Which of these 12 crystals of space group Cmmm has a density of 8.63 g/cm³, within 0.20 g/cm³? We'll check them one by one, using r2SCAN in the unnamed plane-wave code.

The table lists the mean atomic mass for each candidate. We have those numbers already.

```
candidate  mean atomic mass (u)
SrZn4Cu                      69
Zr2TiSiO8                    32
HfSnO4                       60
ZrInCdNi2                    87
WMoO4                        57
Mg7ZnO8                      23
ZrHfN                        95
VSi                          40
AuBiF4                       80
TiW3                        150
NbGeO4                       38
BaSrO4                       48
```

In crystals of space group Cmmm, earlier results link the two. A higher mean atomic mass mostly means a higher density. We let that steer the choice. Let's begin with ZrHfN. We get 9.97 g/cm³. Above target. Next is AuBiF4, whose mean atomic mass is lower, at 80 u. We get 6.96 g/cm³. The straight line through the last two results hits the target near 88 u in mean atomic mass. Of the crystals left, ZrInCdNi2 is nearest, with 87 u. It comes out at 8.53 g/cm³. That is within the tolerance of the target. So we have found it, after three runs.